Tuning the mean nearest-neighbour distance of TiAlCoPt (Pmmm) by means of the biaxial strain in the (001) plane

Target: a mean nearest-neighbour distance of 2.5836 Å for TiAlCoPt (Pmmm), within 0.0030 Å. The setting varied is biaxial strain in the (001) plane, and each run is carried out with PBE in VASP 6.6.1. Only the settings -2.4, -1.6, -0.8 and 0 % are available for runs in this workflow.

The search begins with a run at 0 %. The result is 2.6240 Å.

At this point the result is too high. It is known that stretching a crystal usually moves its atoms apart, so the search moves to -0.8 %, obtaining 2.6031 Å.

A linear estimate from the last two results puts the target at roughly -1.55 %, so the next run is at -1.6 %. It gives 2.5821 Å.

That is within the tolerance of the target value, and no further runs are needed.